We want to find, among 15 crystals of space group Immm, a crystal with a formation energy of −2.051 eV/atom, allowing 0.100 eV/atom either way. The formation energy is calculated for one candidate after another with LDA in VASP.

Earlier calculations give the volume per atom for every candidate, as shown in the following table.

```
candidate  volume per atom (Å³)
CoPd2Si6                  14.35
NiRu2Si6                  13.81
CoPt2Si6                  14.52
CoNi2Si6                  12.52
VNi2                      10.67
As4Te3S3                  21.77
La2TaN3O                  14.34
Nb2NiSi2                  13.83
TaNb2P3                   15.64
Zr2GeO6                   10.10
Sc6InN7                   11.12
Mg4ZnO5                    9.10
HfTi2C3                   10.53
SiGe2SnO8                  9.63
Zr2HfS6                   19.25
```

When we look at earlier results for crystals of space group Immm, a larger volume per atom tends to go with a higher formation energy. That gives us a sensible way to choose.

To begin, we take Nb2NiSi2, which gives −0.779 eV/atom. To bring the value down toward the target, we try Mg4ZnO5, with a smaller volume per atom of 9.10 Å³. The result is −2.835 eV/atom. From a linear estimate through the last two points, the target lay near a volume per atom of 10.90 Å³. The nearest candidate left was Sc6InN7, with 11.12 Å³. Its result was −1.972 eV/atom. We are now close enough to the target of −2.051 eV/atom, and this crystal is the one we wanted.